The question is at which biaxial strain in the (010) plane the mean nearest-neighbour distance of Hf2VS6 (C2/m) comes to 2.458 Å, within 0.001 Å. It is settled by PBE+D3(BJ) calculations run in VASP 6.6.1. Calculations are available at 0, +1.2, +2.4 and +3.6 % and at no other settings.

At 0 % the result is 2.448 Å.
Current result too low, and stretching a crystal usually moves its atoms apart, so the search moves to +2.4 %. Result: 2.458 Å.
Close enough to 2.458 Å, and the search stops here.